This search asks which of 12 crystals of four elements has a bulk modulus of 72.7 GPa, within 5.0 GPa. We calculate the bulk modulus with PET-OMAD-S in UPET 0.3.1, one candidate at a time.

From earlier calculations, the volume per atom of every candidate is known:

| candidate | structure | volume per atom (Å³) |
|---|---|---|
| SiGe3Sn2N8 | Pm | 13.357 |
| Al2GaSb2P | Cm | 25.647 |
| GaIn4Sb3P2 | Imm2 | 29.218 |
| HfTiVN3 | P-3m1 | 9.700 |
| YNb5VSn6 | Cmm2 | 20.351 |
| Li2CdGe2Sn | R3m | 20.838 |
| Ca6SbPCl6 | P4/mmm | 27.205 |
| Mg2CdBiCl3 | P4/mmm | 25.169 |
| ZnHgSnSe4 | I-4 | 26.743 |
| LiScTeS | Pmm2 | 21.705 |
| K2Be2AsP | P-6m2 | 21.234 |
| Zn6CdHgS8 | P3m1 | 20.566 |

For crystals of four elements, earlier results link a larger volume per atom to a lower bulk modulus in most cases, and the choice of the next candidate follows this trend.

ZnHgSnSe4 comes first and gives a bulk modulus of 28.8 GPa.

The result falls short of the target. We pick LiScTeS, with a smaller volume per atom of 21.705 Å³, and obtain 53.2 GPa.

Since the value is too low, we move to a smaller volume per atom and calculate YNb5VSn6 (20.351 Å³), which yields 119.1 GPa.

A linear estimate from the last two results places the target near a volume per atom of 21.304 Å³. The closest remaining candidate is K2Be2AsP, at 21.234 Å³, which yields 42.7 GPa.

To raise the value, the next candidate is Zn6CdHgS8, with a smaller volume per atom of 20.566 Å³. It gives 70.1 GPa.

The result falls within the tolerance of the target, so this crystal is the one sought, found after five runs.